### Locating the pressure at which Sb2TeSe2 (R-3m) attains a given density

The aim of this series is to determine at which pressure the density of Sb2TeSe2 (R-3m) reaches 6.202 g/cm³, within 0.020 g/cm³. Calculations with r2SCAN+D3(BJ) in the unnamed plane-wave code are used to answer this. The runs are restricted to 0, 0.5, 1 and 2 GPa, and no other settings are available.

The initial run was made at 0 GPa and produced 6.104 g/cm³. The value obtained so far is too low. Since pressure raises the density, the next run was made at 1 GPa, which gives 6.272 g/cm³. On a straight-line estimate through the last two results, the target lies at about 0.58 GPa. The next run was therefore made at 0.5 GPa, the nearest possible setting, and gave 6.192 g/cm³. This value agrees with the target of 6.202 g/cm³ within the tolerance, and the search ends here.